At which biaxial strain in the (0001) plane does the strain normal to the plane of In2AsP (R3m) reach -1.51 %, within 0.10 %? Calculations with PBE+D3(BJ) in CP2K can answer this. Runs were possible at a fixed set of settings only. These were -2.4, -1.2, +1.2 and +2.4 %.

The first run is at -1.2 %. It gives 0.73 %. The current value is too high. Here the physics helps, since a crystal that is stretched in a plane usually gets thinner across it. The next setting is therefore +2.4 %. It gives -1.45 %. This is close enough to the target of -1.51 %. The search stops after two runs.